## Screening of crystals that contain calcium for a target effective hole mass

The question addressed is which of 8 crystals that contain calcium has an effective hole mass of 0.247 mₑ, within 0.010 mₑ. The effective hole mass is calculated one candidate at a time with PBE in Elk 10.4.9. The structures used here had been relaxed beforehand with PBEsol. For each candidate, the minimum direct gap has been determined in earlier calculations. These values are collected in the table below.

<table>
<tr><th>candidate</th><th>structure</th><th>minimum direct gap (eV)</th></tr>
<tr><td>CaMg2As2</td><td>P-3m1</td><td>1.67</td></tr>
<tr><td>CaCd2As2</td><td>P-3m1</td><td>0.35</td></tr>
<tr><td>CaSe</td><td>rock salt</td><td>2.92</td></tr>
<tr><td>CaZn2As2</td><td>P-3m1</td><td>0.50</td></tr>
<tr><td>Ca3PCl3</td><td>Pm-3m</td><td>1.74</td></tr>
<tr><td>CaS</td><td>rock salt</td><td>3.12</td></tr>
<tr><td>Ca3PF3</td><td>Pm-3m</td><td>2.25</td></tr>
<tr><td>Ca3PH3</td><td>Pm-3m</td><td>2.75</td></tr>
</table>

In choosing candidates, use is made of earlier results for crystals that contain calcium, in which a larger effective hole mass was mostly found where the minimum direct gap was larger. A first calculation was made for Ca3PF3, giving 0.481 mₑ. The last result lies above the target, which points to a crystal with a smaller minimum direct gap. Ca3PCl3, at 1.74 eV, produces 0.428 mₑ. That is too high, so the next candidate should have a smaller minimum direct gap: CaMg2As2, with a minimum direct gap of 1.67 eV. It gives 0.240 mₑ. This is the crystal that was looked for, and no further candidates are examined. In total, three runs were required.